Which of 8 crystals of space group Ama2 has a formation energy of -0.60 eV/atom, within 0.05 eV/atom? To find out, we calculate the formation energy with LDA in VASP 6.6.1, one candidate at a time. The mean nearest-neighbour distance of every candidate is known from previous calculations. Here they are:

```
candidate  mean nearest-neighbour distance (Å)
Ga4Sb2AsP                               2.4218
In2PTe                                  2.7157
In2TeO                                  2.4162
Al4Sb2AsP                               2.4454
Nb2MnGe                                 2.4941
In4Sb2AsP                               2.6073
Sc2CdS4                                 2.4678
La2ScNbO7                               2.0549
```

Previous results give us a rule of thumb for crystals of space group Ama2. When their mean nearest-neighbour distance is larger, their formation energy is mostly higher too, and this guides the choice.

1. First up is In2PTe, and its formation energy is 0.00 eV/atom.
2. That is too high, so the next pick has a smaller mean nearest-neighbour distance: Nb2MnGe, at 2.4941 Å. It gives -0.25 eV/atom.
3. The value lies above the target. A crystal with a smaller mean nearest-neighbour distance should help, so Al4Sb2AsP (2.4454 Å) is next, giving -0.30 eV/atom.
4. The result is above the target, so we turn to a crystal with a smaller mean nearest-neighbour distance, namely In2TeO (2.4162 Å), which gives -0.60 eV/atom.

After four runs, In2TeO hits the target with -0.60 eV/atom.